We want to find the biaxial strain in the (0001) plane at which Ga4As3P (R3m) has a band gap of 0.45 eV, within 0.01 eV. The runs are done with PBE, using VASP. It is worth stating the constraint explicitly: the only settings available for runs are -0.5, 0, +0.5 and +1 %.

Starting at 0 %, we find 0.41 eV. The value is below the target. With a single point the direction is not yet known, so a second run follows at −0.5 %. It gives 0.45 eV. The result is close enough to the target of 0.45 eV, and no further runs are needed.